The question is at which share of Sn replaced by Zr the band gap of SnO2 (P4_2/nmc) reaches 2.41 eV, within 0.30 eV. This can be answered with calculations using PBE in the unnamed plane-wave code. Of all the settings one might want, only 0, 25, 50, 75 and 100 % can actually be computed.

The first calculation is at 100 % and yields 4.03 eV. At an end of the range, the first value was too high. There is nothing further out to try, so the search steps inward to 75 %, where the value is 3.66 eV. That moved in the right direction but not far enough. Going further, to 50 %, gives 3.07 eV. A linear estimate based on the last two runs suggests 22 %. The closest setting is 25 %, and the calculation there gives 1.71 eV. No setting hits the target. The target of 2.41 eV lies between the results for 25 % and 50 %, which are neighbouring settings, but neither result is within tolerance. The closest is 50 %, with 3.07 eV. A straight line between the two results reaches the target at about 38 %.

Here are all the runs described above, in the order they were made:

```
share replaced (%)  band gap (eV)
100                          4.03
75                           3.66
50                           3.07
25                           1.71
```